**Minimum direct gap of Ba2TiSnO6 (Fm-3m) as a function of biaxial strain in the (001) plane**

We search for the biaxial strain in the (001) plane that brings the minimum direct gap of Ba2TiSnO6 (Fm-3m) to 5.056 eV within 0.010 eV, using B3LYP in VASP. The structures are relaxed with PBEsol first and then used as they are. We can run calculations only at -2.25, -1.5, -0.75 and 0 %.

Starting at 0 %, the result is 4.975 eV. Because the first run sits at an end of the range and falls short, the search continues on the one remaining side. Setting −0.75 % follows and yields 5.058 eV. That meets the target of 5.056 eV within the tolerance, and the search stops.